## Screening crystals that contain antimony for a specified shear modulus

Among 11 crystals that contain antimony, a crystal is sought with a shear modulus of 54.01 GPa, within a tolerance of 1.00 GPa. The shear modulus of each candidate is calculated in turn with PET-OMat-S, using UPET. Earlier calculations provide the volume per atom for every candidate, as given in the following table.

| candidate | volume per atom (Å³) |
|---|---|
| Fe2SbAs (Amm2) | 15.83 |
| In4SbAsP2 (Amm2) | 29.66 |
| Ga4SbAs2N (Pmm2) | 21.43 |
| BaSrMg4Sb4 (P2/m) | 32.02 |
| Ga7Sb4P3 (R3m) | 25.98 |
| In3SbP2 (Pm) | 29.54 |
| Co2SbAsS2 (P2_1) | 15.59 |
| AlInSbN (R3m) | 22.16 |
| GaB2Sb2As (P3m1) | 19.97 |
| ZrRuSb (P31m) | 19.35 |
| LaZnAuSb2 (P3m1) | 28.49 |

Previous results for crystals that contain antimony indicate that the shear modulus is mostly lower where the volume per atom is larger. This relation informs the selection. AlInSbN is calculated first and gives 22.60 GPa. The result lies below the target. A candidate with a smaller volume per atom is therefore selected, namely Co2SbAsS2, at 15.59 Å³, and its calculation yields 79.95 GPa. A straight line through the preceding two results meets the target at a volume per atom of approximately 18.56 Å³. The candidate closest to this is ZrRuSb, with 19.35 Å³, and it yields 54.55 GPa. With this value, the crystal meets the target of 54.01 GPa and the search is complete after three runs.